We look for the pressure that gives Ti2Al5Co (P4/mmm) a maximum atomic spin moment of 0.71 μB, within 0.01 μB. Each run is a PBEsol calculation in FLEUR. Runs were possible at a fixed set of settings only. These were 0, 1.5, 3 and 4.5 GPa.

The search begins at 0 GPa, with a result of 0.84 μB. The first run sat at one end of the range of settings, and its value was too high. That leaves only settings on one side. The next run uses 3 GPa. It gives 0.76 μB. Fitting a straight line to the last two runs gives about 4.9 GPa. So the next run is at 4.5 GPa. It gives 0.71 μB. This is close enough to the target of 0.71 μB. The search stops after three runs.

The table below lists every run described above, in the order they were made.

```
pressure (GPa)  max. spin moment of an atom (μB)
0                                           0.84
3                                           0.76
4.5                                         0.71
```